## On the biaxial strain in the (111) plane required for a chosen in-plane stress in MgO (rock salt)

For MgO (rock salt), the in-plane stress is to be brought to 3.180 GPa, within 0.600 GPa, by varying the biaxial strain in the (111) plane. Calculations with PBE in Quantum ESPRESSO 7.5 supply the values. No setting other than -1.6, -0.8, +0.8 and +1.6 % is available for a run.

A first calculation at −1.6 % yields −6.407 GPa. So far the result is too low. It is known that more stretching needs more tensile stress. The search therefore moves to +0.8 %, which gives 2.898 GPa. The target is reached at +0.8 %, which gives 2.898 GPa.